## Search over the biaxial strain in the (001) plane for a target density of ZnTe (zinc blende)

This search looked for the biaxial strain in the (001) plane that gave ZnTe (zinc blende) a density of 5.367 g/cm³, within 0.005 g/cm³. The density was calculated with PBE, using Quantum ESPRESSO. Because runs were possible at 0, +0.75, +1.5 and +2.25 % only, the search was restricted to this set of settings.

At +2.25 %, the first calculation gave 5.334 g/cm³. At this point the value was too low. From physics, stretching a crystal usually lowers its density. Following this, +0.75 % was run next and gave 5.403 g/cm³. From a straight line through the two most recent runs, the target lay at about +1.53 %. The next run was made at +1.5 %, the nearest available setting, and gave 5.367 g/cm³. The result was within the tolerance, and the search ended here after three runs.